# Picking one of the crystals that contain beryllium by its effective hole mass

Here we search among crystals. There are 13 crystals that contain beryllium to choose from. We want an effective hole mass of 0.398 mₑ (within 0.020 mₑ). Each calculation uses the unnamed code with r2SCAN and covers one candidate.

Each candidate's minimum direct gap is known from earlier calculations. The table lists them.

| candidate | structure | minimum direct gap (eV) |
|---|---|---|
| BePbN2 | I-42d | 0.5 |
| Be2GaCuS4 | I-42m | 2.8 |
| BeCd2Se2S | I-4m2 | 1.7 |
| ZnBeGe2N4 | I-4 | 2.9 |
| Na2BeSnS4 | I-4 | 2.9 |
| BeAg2SnSe4 | I-4 | 0.9 |
| ZnBe3Te2S2 | R3m | 2.1 |
| BeCdSi2As4 | I-4 | 1.5 |
| Be4Se3O | P-43m | 2.2 |
| BeAl2SiAs4 | I-42m | 1.5 |
| BeCd4Se5 | I-4 | 1.5 |
| BeCd4Te4Se | R3m | 1.0 |
| Be3CdO4 | I-42m | 3.8 |

We can use a trend seen in crystals that contain beryllium. Those with a larger minimum direct gap mostly have a larger effective hole mass. We begin with Be2GaCuS4. Its calculated effective hole mass is 0.655 mₑ. Too high, so the next pick has a smaller minimum direct gap. That is Be4Se3O, at 2.2 eV, and it comes out at 0.473 mₑ. Fit a straight line to the last two points. The target falls at a minimum direct gap of roughly 2.0 eV. We pick ZnBe3Te2S2 (2.1 eV), the nearest one left. We get 0.356 mₑ. So far, nothing fits. Our rule, applied to the results, narrows the minimum direct gap to the range from 2.1 eV to 2.2 eV. We have no untried crystal in that range. The best we found was ZnBe3Te2S2, at 0.356 mₑ.